Searching crystals that contain zinc for a given elastic constant C13

Target: an elastic constant C13 of 51.2 GPa, with a tolerance of 0.6 GPa, from a pool of 10 crystals that contain zinc. We calculate candidates one by one with LDA in GPAW 26.7.0.

Earlier calculations provide the volume per atom for every candidate, listed in the following table.

```
candidate    structure  volume per atom (Å³)
Mg3ZnSe4        P4/mmm                  19.1
Zn3Te2Se          P3m1                  24.9
Zn2CdSe3          P3m1                  23.2
ZnS           wurtzite                  18.5
MgZnCdHgTe4        I-4                  31.0
MgZnO2           P-4m2                  11.4
ZnHg3Te4         P-4m2                  31.5
ZnHgSe2           P3m1                  24.6
Li2ZnSnS4        I-42m                  20.0
MgZnSe2           P3m1                  23.3
```

For crystals that contain zinc, earlier results point to a pattern: when the volume per atom is larger, the elastic constant C13 is mostly lower. We choose candidates with that in mind.

We start with Zn3Te2Se: 35.5 GPa. That is too low, so the next pick has a smaller volume per atom: Li2ZnSnS4, at 20.0 Å³. It gives 37.6 GPa. Below the target, so a smaller volume per atom is next: ZnS with 18.5 Å³. Result: 51.4 GPa. This is the crystal we were after, found after three runs.